Finding a crystal with a given elastic constant C11 among crystals of space group P4/mmm that contain fluorine

Which of 11 crystals of space group P4/mmm that contain fluorine has an elastic constant C11 of 251 GPa, within 7 GPa? We calculate the elastic constant C11 for one candidate at a time, with PBEsol in the unnamed code. Here is the mean nearest-neighbour distance of each candidate, as known from earlier calculations.

| candidate | mean nearest-neighbour distance (Å) |
|---|---|
| ZrSF2 | 2.1669 |
| TiSF2 | 2.0305 |
| SrCaF4 | 2.3966 |
| HfSF2 | 2.1503 |
| Ag2ClF | 2.5051 |
| BaYSe2F | 2.6695 |
| SnSF2 | 2.1727 |
| K2MnCoF6 | 2.1953 |
| YInF6 | 2.0985 |
| SrMgF4 | 2.2709 |
| Cu2ClF | 2.2259 |

We draw on earlier results for crystals of space group P4/mmm that contain fluorine. In these, a larger mean nearest-neighbour distance mostly means a lower elastic constant C11. That steers the choice.

Candidate one is BaYSe2F. The calculation gives 128 GPa. The value falls short. We choose SrMgF4, whose mean nearest-neighbour distance of 2.2709 Å is smaller. The calculation yields 126 GPa. The rule of thumb fails for SrMgF4. Its value moves the wrong way. The mean nearest-neighbour distance explains only part of the trend. The search continues. We need a higher value, so we move to a smaller mean nearest-neighbour distance. TiSF2 has 2.0305 Å and gives 245 GPa. This crystal meets the target. No further calculation is needed.